Which of 8 crystals of space group C2/m comes to a shear modulus of 201 GPa, within 6 GPa, is found by calculating the candidates one after another with PET-OMAD-S in UPET. Previous calculations have established the volume per atom of every candidate. These values are collected in the following table.

| candidate | volume per atom (Å³) |
|---|---|
| ZrTi5N6 | 9.740 |
| InPt4Sb | 19.098 |
| TiMo5N6 | 9.726 |
| HfMo5N6 | 10.101 |
| AlIn2Cu3O6 | 12.299 |
| ZrMo5N6 | 10.137 |
| Na3Lu2YS6 | 21.518 |
| Ge4SnSe4S | 21.902 |

Among crystals of space group C2/m, a larger volume per atom has mostly gone together with a lower shear modulus in earlier results, and the search makes use of this.

We start with AlIn2Cu3O6. Its shear modulus is 54 GPa. The result is below the target. Turning to a crystal with a smaller volume per atom, we pick TiMo5N6 (9.726 Å³) and get 203 GPa. This is close enough to the target of 201 GPa, so this crystal is the one the search was looking for, found after two runs.